## Selecting from crystals that contain lithium by density

This record asks which of 12 crystals that contain lithium has a density of 5.25 g/cm³, to within 0.20 g/cm³. The density is calculated for one candidate at a time with PET-MAD-S 1.6 in UPET 0.3.1. The table below gives the known mean atomic mass for every candidate.

```
candidate           mean atomic mass (u)
Li8HfO6 (R-3)                         22
Li2BrF (Pmmn)                         28
LiTlGeF6 (F-43m)                      44
Li2HfO3 (C2/c)                        40
LiMgC12 (P6/mmm)                      13
Li2TiMoO6 (P4/mmm)                    25
LiMgAlF6 (P312)                       19
LiAl2Rh (Heusler)                     41
LiZnN (P4_2/mmc)                      29
Li3Mg (Fm-3m)                         11
Li4La4SiGe5 (Cm)                      70
LiAuSe (P6_3/mmc)                     94
```

For crystals that contain lithium, earlier results link a higher mean atomic mass to a higher density in most cases, so candidates were chosen with this in mind. Starting with LiMgAlF6, the calculated density is 3.26 g/cm³. As the result falls short of the target, the next candidate has a higher mean atomic mass. LiAl2Rh (41 u) yields 5.03 g/cm³. Taking the last two results as points on a straight line places the target at a mean atomic mass near 44 u. With 44 u, LiTlGeF6 is the nearest remaining candidate. It gives 5.16 g/cm³. The search ends with this crystal, whose result is within the tolerance.